**MoO3 (Pnma): solving for the biaxial strain in the (100) plane at a wanted minimum direct gap**

Target: minimum direct gap of MoO3 (Pnma) equal to 2.51 eV within 0.01 eV, varying biaxial strain in the (100) plane. Method rev-vdW-DF2, code VASP. There are no runs outside -0.8, 0, +0.8 and +1.6 %, so intermediate settings cannot be checked.

At +1.6 % the result is 2.80 eV.

Result of the first run is too high, and it was taken at the outermost setting. The search therefore continues on the only side left, with 0 %, giving 2.63 eV.

Fitting a line through the last two results puts the target near −1.13 %. I ran the nearest setting, −0.8 %: 2.51 eV.

The target was 2.51 eV, and this result is within the tolerance, which ends the search.